**Finding a match for a given effective electron mass in crystals of space group P3m1**

This memo tracks a search over 9 crystals of space group P3m1. Target effective electron mass: 0.157 mₑ, within 0.010 mₑ. Runs use HSE06 in VASP 6.6.1, one crystal at a time.

The candidates and their band gap, as found in earlier calculations, are as follows.

| candidate | band gap (eV) |
|---|---|
| Al3Ga2InSb6 | 0.62 |
| InSiCN | 2.72 |
| MgZn2BeTe4 | 2.59 |
| InAlSb2 | 1.08 |
| Al2SbAs | 0.99 |
| AlAgS2 | 2.86 |
| Ti3SiO8 | 5.11 |
| MgBeCd2Te4 | 2.07 |
| CaMg2AsP | 2.02 |

In earlier results for crystals of space group P3m1, band gap and effective electron mass mostly rise together. A larger band gap points to a larger effective electron mass. The next candidate is picked on that basis.

Run 1 is InSiCN. The effective electron mass comes out at 0.251 mₑ.

Too high. We choose MgZn2BeTe4, with a smaller band gap of 2.59 eV. It gives 0.158 mₑ.

This crystal fits the target 0.157 mₑ. The search ends here, after two runs.